The aim here is a mean nearest-neighbour distance of 2.2532 Å for Sc3InN4 (Cmmm), accurate to 0.0030 Å, and the setting to vary is the biaxial strain in the (001) plane. All runs use PBEsol in the unnamed code. The calculations are limited to a fixed set of settings, namely -2.4, -1.2, 0, +1.2 and +2.4 %, and no values in between are available.

A first run at 0 % yields 2.2294 Å. The value so far is too low. Since stretching a crystal usually moves its atoms apart, the next setting should lie on the side this indicates, and so we take +1.2 %, which gives 2.2425 Å. If we draw a straight line through the last two points, it meets the target near +2.2 %. We take +2.4 %, the closest setting we have, and obtain 2.2545 Å. That lies within the tolerance of the target, so the search ends here.